Suppose we need an electron affinity of 3.874 eV, within 0.100 eV, and have 14 films that contain oxygen to choose from. Using PBE in GPAW, we calculate the electron affinity of one candidate after another. The structures used here come from an earlier relaxation with PBEsol, a different method. Earlier calculations give the band gap of each candidate:

```
candidate        crystal structure                     film  band gap (eV)
Ta2O5(100)                    Pmmn                    3.8 Å            2.8
BaLaScHfO6(001)                  –   9 Å, Sc at the surface            3.6
V2SeO4(010)                      –  12 Å, Se at the surface            0.7
BaLaHfBiO6(001)                  –   9 Å, Bi at the surface            2.8
Si4SbN3O2(110)                   –   9 Å, Sb at the surface            0.7
Zn3W3Se4O8(001)                  –   7 Å, Se at the surface            0.3
BeO(110)                  P4_2/mnm                   14.7 Å            6.0
Hf2SeO3(100)                     –  10 Å, Se at the surface            0.8
TiO2(101)                 I4_1/amd                   10.5 Å            2.6
ZrSiO4(100)                  I-4m2                    3.7 Å            3.8
SiGeO4(100)                   P2_1                    4.4 Å            4.4
Al2O3(0001)                   R-3c                    8.7 Å            4.8
Mg2Pt3O8(0001)                R-3m                   14.5 Å            1.4
AlGaO3(100)                   C2/m                   11.8 Å            3.3
```

Earlier results for films that contain oxygen show that those with a larger band gap mostly have a smaller electron affinity. We use this to guide the choice.

The first candidate is SiGeO4(100), with an electron affinity of 3.667 eV. That is too low, so the next crystal should have a smaller band gap: ZrSiO4(100), with 3.8 eV. It gives 3.526 eV. This is a step in the wrong direction: ZrSiO4(100) breaks the rule of thumb. More than band gap matters here, and we keep looking. Since the value is too low, the next candidate has a smaller band gap: AlGaO3(100) with 3.3 eV, giving 3.804 eV. That is close enough to the target of 3.874 eV, so this crystal is the answer.